Shear modulus across crystals that contain hafnium: searching for a target value

We have 10 crystals that contain hafnium and want the one whose shear modulus is 106.6 GPa, give or take 2.0 GPa. Each candidate is calculated separately with SevenNet-l3i5 in SevenNet.

Previous calculations have already provided the volume per atom of all candidates, as shown here:

```
candidate	structure	volume per atom (Å³)
ZrHfCO	P3m1	12.8
Zr2HfSiO8	P2/m	11.8
HfTi3TaN5	R3m	10.3
HfTiNbVSi8	Cm	14.8
ZrHfTaN3	P3m1	11.5
HfWN2	P-6m2	11.3
HfGeO4	Cmmm	11.2
Zr3HfO8	Immm	13.2
CaHf2PbO6	P4/mmm	14.1
ZrHf2NbO8	Amm2	11.4
```

Earlier results for crystals that contain hafnium show that those with a larger volume per atom mostly have a lower shear modulus. That is a useful guide when choosing the next candidate. First up is Zr2HfSiO8, with a shear modulus of 88.2 GPa. To bring the value up, the next candidate needs a smaller volume per atom. That is HfGeO4, with 11.2 Å³, which gives 107.5 GPa. So this crystal is the one, found after two runs.